Biaxial strain in the (001) plane as a control on the maximum instantaneous d-shell moment of Mn2SiGe (P2_1)

Using PBEsol+DMFT in w2dynamics 1.1.5 on the bands of Quantum ESPRESSO 7.5, we look for the biaxial strain in the (001) plane that brings the maximum instantaneous d-shell moment of Mn2SiGe (P2_1) to 2.035 μB, allowing a tolerance of 0.005 μB. The geometries were taken from an earlier relaxation with PBEsol. The DMFT results are for the paramagnetic state at 600 K. No settings other than -1.6, -0.8, 0, +0.8 and +1.6 % were considered in the runs.

Starting at −1.6 %, the result is 2.020 μB.

Starting from an end setting, the search obtained a value below the target, so only settings on the opposite side remain under consideration. Of these, −0.8 % is taken next and gives 2.037 μB. That result is close enough to the target, so no further runs are needed. In total the search took two runs.